Target: a volume per atom of 15.56 Å³ for RuW7 (Im-3m), within 0.01 Å³, reached by adjusting the strain along [111] under uniaxial stress. Method: PBEsol, in VASP 6.6.1. The possible settings for a run are limited to -1.6, -0.8, 0, +0.8 and +1.6 %, so the answer has to be found among these values.

At 0 %, the starting point, the calculation gives 15.45 Å³. The present result is too low, and stretching a crystal usually gives it more volume. This points to +1.6 % as the next setting. There the value comes out at 15.56 Å³. The result lies close enough to the target of 15.56 Å³, and the search stops after two runs.